# Screening films with (110) faces that contain sulfur by band gap

A band gap of 1.396 eV is wanted, within 0.100 eV. The candidates are 13 films with (110) faces that contain sulfur. Each is calculated in turn, with PBEsol in GPAW 26.7.0. For each candidate, mean nearest-neighbour distance has already been calculated. The results are given in the table.

\begin{tabular}{lrrr}
\hline
candidate & crystal structure & film & mean nearest-neighbour distance (Å) \\
\hline
KInS2(110) & I-42d & 5.1 Å & 2.62 \\
Ga2GeS(110) & I-42d & 4.0 Å & 2.38 \\
Cd2SeS(110) & – & 8 Å, S at the surface & 2.57 \\
Hg2SeS(110) & – & 9 Å, S at the surface & 2.53 \\
Sc3Pb2S5(110) & – & 9 Å, Pb at the surface & 2.59 \\
Sn2SeS3(110) & Imm2 & 5.2 Å & 2.50 \\
HgS(110) & zinc blende & 12.5 Å & 2.50 \\
CaSO4(110) & F-43m & 6.0 Å & 1.61 \\
CuBS2(110) & I-42d & 7.0 Å & 1.97 \\
PbS(110) & rock salt & 10.4 Å & 2.83 \\
HfSnS4(110) & Imma & 7.7 Å & 2.44 \\
InAgS2(110) & I-42d & 4.1 Å & 2.41 \\
ZnS(110) & zinc blende & 15.2 Å & 2.29 \\
\hline
\end{tabular}

For films with (110) faces that contain sulfur, earlier results indicate that a larger mean nearest-neighbour distance mostly goes with a smaller band gap. The candidates are chosen with this in mind.

For Hg2SeS(110), taken first, a band gap of 0.576 eV is found. The result is too low. A smaller mean nearest-neighbour distance is therefore sought. Ga2GeS(110) is chosen (2.38 Å), and it gives 1.426 eV. This crystal meets the requirement. The search is finished after two runs.